**Selecting a crystal from crystals that contain magnesium by its effective hole mass**

Goal: one of 13 crystals that contain magnesium with an effective hole mass of 0.599 mₑ, within 0.060 mₑ. Candidates are calculated singly with r2SCAN in VASP 6.6.1.

From earlier calculations I already have the band gap for every candidate:

| candidate | band gap (eV) |
|---|---|
| MgCd2Hg3S6 (P3m1) | 0.59 |
| Mg4TeS3 (Pm) | 2.65 |
| MgZnCd2Te4 (Cm) | 1.62 |
| MgBe3Te4 (P-43m) | 2.52 |
| MgTe2 (Pa-3) | 1.38 |
| MgSnPbS3 (P3m1) | 0.35 |
| MgZnGa2In2O8 (Pm) | 2.15 |
| Mg4Zn3O7 (C2/m) | 2.94 |
| Ca2MgSe3 (Immm) | 2.76 |
| MgZnCd3Te5 (Cm) | 1.55 |
| Mg3Zn2CdSe6 (P3m1) | 1.83 |
| Mg2Sb2O7 (C2/m) | 2.91 |
| Mg6ZnO7 (I4/mmm) | 3.60 |

In earlier results for crystals that contain magnesium, the effective hole mass was mostly larger when the band gap was larger. This guides the search. The search begins with MgSnPbS3. Its effective hole mass is 0.236 mₑ. Since this falls short, the next candidate should have a larger band gap. I choose MgCd2Hg3S6, at 0.59 eV, and get 0.267 mₑ. A straight line through the last two results puts the target at a band gap of about 3.16 eV. Of the candidates left, Mg4Zn3O7 comes nearest, with 2.94 eV, and it gives 1.429 mₑ. A linear estimate from the last two results gives a band gap of roughly 1.26 eV. The closest remaining candidate is MgTe2 (1.38 eV), which yields 0.563 mₑ. With this crystal the search is complete after four runs.